CaS (rock salt): finding the share of S replaced by Se that gives a chosen Young's modulus

We seek the share of S replaced by Se at which the Young's modulus of CaS (rock salt) comes to 85.12 GPa, within 1.00 GPa. Each run is a calculation with PET-OMAD-S in UPET. The available runs are limited to 0, 25, 50, 75 and 100 %.

Starting at 25 %, we obtain 94.49 GPa. The result lies above the target. A single run cannot reveal the trend, so the next run is at 50 %. The value there is 88.65 GPa.

By a linear estimate, the target lies at about 65 %. The closest setting we can use is 75 %, which gives 84.52 GPa. This lies within the tolerance. The search ends here.